Problem: which of 13 crystals that contain barium has a formation energy of −2.6038 eV/atom within 0.1000 eV/atom? The formation energy is calculated one candidate at a time with PBE in SIESTA 5.4.2.

Known volume per atom of the candidates (earlier calculations):

```
candidate	volume per atom (Å³)
Ba2Ag2SeC (P-6m2)	25.62
Ba2TaSnO6 (Fm-3m)	15.57
BaSrBiSb5 (P4/mmm)	31.19
BaNiCuAs2 (I-4m2)	20.75
Ba3P4 (Fdd2)	30.77
BaPd2As2 (C2/m)	22.07
Ba2RuSnO6 (P4/mmm)	14.19
Ba3ZrTi2O9 (Cmm2)	13.95
Ba2HfTiO6 (P4/mmm)	14.01
BaMnSb2 (I4/mmm)	31.17
BaLaBi (I4/mmm)	40.47
Ba2ScNbSe6 (Fm-3m)	28.22
Ba3NiP2O (P4/mmm)	29.41
```

Among crystals that contain barium, a larger volume per atom has in earlier results mostly gone with a higher formation energy. The choice of candidates follows this rule.

Calculation begins with BaLaBi, which gives −0.8270 eV/atom.

The result exceeds the target. The next candidate has a smaller volume per atom: Ba2Ag2SeC (25.62 Å³), giving −0.1397 eV/atom.

Contrary to the guide, Ba2Ag2SeC moves the result away from the target. The volume per atom is therefore not the only factor, and the search goes on. Since the value lies above the target, Ba3ZrTi2O9 is chosen for its smaller volume per atom of 13.95 Å³. It yields −3.3805 eV/atom.

A linear estimate gives about 16.75 Å³ for the volume per atom required. Among the candidates not yet calculated, Ba2TaSnO6 is closest at 15.57 Å³. Its result is −2.6133 eV/atom.

With this result the crystal matches the target of −2.6038 eV/atom within the tolerance, and the search stops.